The question here is at which pressure the lattice parameter c of SrCa5Li3Pt3 (Cm) reaches 7.414 Å, within 0.020 Å. Calculations with r2SCAN in the unnamed code are used to answer it. Only the settings 0, 0.5, 1 and 2 GPa were available for the runs.

Starting at 2 GPa, the calculation gives 7.270 Å. It is known that pressure usually shortens the lattice parameters. With the present value too low, the next run therefore uses 0.5 GPa, which yields 7.508 Å. From a straight line through the last two points, about 1.09 GPa should reach the target. Running at the nearest setting, 1 GPa, gives 7.423 Å. With this value inside the tolerance, the search is complete after three runs.

The table below lists all runs described above, in the order in which they were carried out.

```
pressure (GPa),c (Å)
2,7.270
0.5,7.508
1,7.423
```